This search goes through 11 crystals of space group Pnnm to find one with a minimum direct gap of 6.755 eV, within 0.200 eV. The minimum direct gap is calculated for one candidate at a time, using HSE06@PBE in GPAW. The crystal structures had been relaxed with PBEsol before these calculations. The mean atomic mass is already known for every candidate, as listed below.

```
candidate  mean atomic mass (u)
CaF2                      26.02
GeC                       42.32
ZnCl2                     45.43
CaCl2                     36.99
RuAs2                     83.64
InSe                      96.90
OsSe2                    116.06
RuTe2                    118.76
CaI2                      97.96
Al2SiO5                   20.26
CaBr2                     66.63
```

Earlier results for crystals of space group Pnnm show that those with a higher mean atomic mass mostly have a smaller minimum direct gap. We use that to pick the next candidate.

1. We start with RuAs2, which gives 1.341 eV.
2. That is too low. The next candidate, Al2SiO5, has a lower mean atomic mass (20.26 u) and gives 6.778 eV.

The result falls inside the tolerance, so this crystal is the one we were after.